Using UPET 0.3.1 with PET-MAD-S 1.6, several runs were made to find the biaxial strain in the (001) plane at which Ga2CuAgSe4 (I-4) has a mean nearest-neighbour distance of 2.451 Å, allowing a difference of 0.001 Å. No settings other than -2, -1, 0, +1 and +2 % can be used in the calculations.

The first run, at 0 %, gives 2.453 Å. Because stretching a crystal usually moves its atoms apart, and the value at this point is too high, it makes sense to move to −2 %. This run gave 2.440 Å. The results at −2 % and 0 % are on either side of the target. The next run is therefore at −1 %, between them, and gives 2.448 Å. The search ends without a match. The results for −1 % and 0 % bracket the target of 2.451 Å, but both are outside the tolerance, and there is no setting between them. The nearest result is 2.453 Å, from 0 %. Drawing a straight line between the two results gives an estimate of about −0.4 % for the target.